We look for the biaxial strain in the (100) plane that brings the volume per atom of Ge5SnN8 (Pm) to 13.07 Å³ (tolerance 0.02 Å³), calculating with r2SCAN in the unnamed code. Only the settings -1, -0.5, 0, +0.5 and +1 % are available for runs.

The first run, at 0 %, gives 13.00 Å³.
The current result is too low, and stretching a crystal usually gives it more volume. The search therefore moves to +1 % and obtains 13.15 Å³.
From a linear estimate the target lies at about +0.47 %. Running at the nearest setting, +0.5 %, yields 13.08 Å³.
This meets the target of 13.07 Å³ within tolerance, and the search ends after three runs in total.